The question is: what biaxial strain in the (100) plane brings the mean nearest-neighbour distance of Sc3Al2GaN6 (Amm2) to 1.995 Å, to within 0.004 Å? The calculations use r2SCAN in VASP. For this question, the set of allowed settings is fixed: -2.4, -1.2, 0, +1.2 and +2.4 %.

At 0 %, the first run gives 1.974 Å. At this point the result is too low. It is known that stretching a crystal usually moves its atoms apart. Applying this, the next setting is +2.4 %, and the run gives 2.017 Å.

The linear estimate from the last two runs is about +1.2 %. At +1.2 %, the nearest available setting, the result is 1.996 Å. This is within the tolerance, so the search ends.